In this exercise, the linear thermal expansion coefficient at 300 K of 10 crystals of three elements is calculated candidate by candidate with PET-OMAD-S in UPET 0.3.1, until one is found at 10.1 ×10⁻⁶/K within 1.0 ×10⁻⁶/K. Earlier work has established the formation energy of all candidates. The values are as follows.

| candidate | structure | formation energy (eV/atom) |
|---|---|---|
| Sr3CaS4 | Pm-3m | -2.192 |
| ZnCdTe2 | R3m | -0.374 |
| Al2CuPt | P2/m | -0.495 |
| Ba2AsCl | R-3m | -1.701 |
| Cd4Te3Se | P-43m | -0.416 |
| AlCuRh2 | P4/mmm | -0.516 |
| AlIn3P4 | P-4m2 | -0.284 |
| Rb6Te2Se | Immm | -1.003 |
| GaIn2P3 | P3m1 | -0.240 |
| K4CdP2 | R-3m | -0.339 |

Earlier results for crystals of three elements show that those with a higher formation energy mostly have a smaller linear thermal expansion coefficient at 300 K. This guides the choice of the next candidate. The first calculation, for Sr3CaS4, yields a linear thermal expansion coefficient at 300 K of 14.7 ×10⁻⁶/K. As the result is too high, we proceed to Ba2AsCl, whose formation energy of -1.701 eV/atom is higher. The calculation gives 27.5 ×10⁻⁶/K. The rule of thumb fails for Ba2AsCl, whose result lies further from the target. Other factors besides the formation energy must play a part. We continue the search. Since the value is too high, the next candidate should have a higher formation energy. We choose AlCuRh2 (-0.516 eV/atom), which gives 10.6 ×10⁻⁶/K. The result matches the target of 10.1 ×10⁻⁶/K within the tolerance, so this is the crystal we were looking for.